## On locating a prescribed longitudinal speed of sound among crystals of space group P-6m2 that contain carbon

A longitudinal speed of sound of 7.160 km/s, within 0.100 km/s, is to be found among 14 crystals of space group P-6m2 that contain carbon. Calculations with PET-MAD-S 1.6 in UPET are carried out for one candidate at a time. The following table gives the mean atomic mass of the candidates, which is available before any calculation is made.

```
candidate  mean atomic mass (u)
Cr2CO                      33.0
Ta2NbCN2                   82.5
Ti4InSnC2                  56.1
Nb6AlSiC4                  55.0
AlRuWC                     81.0
TiNbAlC                    44.9
TiTa2CN2                   75.0
TaNb2C3                    67.1
TaMo2CN2                   68.8
TiW2CN2                    75.9
Ba2Ag2CS                   89.1
Ti4AlSbC2                  45.5
TiRuWC                     86.2
HfRuWC                    118.9
```

Among crystals of space group P-6m2 that contain carbon, earlier results indicate that the longitudinal speed of sound is mostly lower where the mean atomic mass is higher. The candidates are selected with this in mind.

For the first candidate, TaNb2C3, the calculation gives 6.796 km/s. The value is too low. The next candidate is therefore Nb6AlSiC4, whose mean atomic mass is lower, at 55.0 u, and for which 7.148 km/s is obtained. The target of 7.160 km/s is met within the tolerance, and the search among the crystals ends here.